This section finds the strain along [001] under uniaxial stress at which the band gap of ZrO2 (P4_2/nmc) comes to 4.071 eV, within 0.010 eV, using calculations with PBEsol in GPAW. Calculations are available only at -1, 0, +1 and +2 %.

The first run, at 0 %, gives 4.004 eV. Too low so far. A second run at +1 % is needed to see which way to go, and it gives 4.072 eV. The result is within the tolerance, and with that the search is complete after two runs.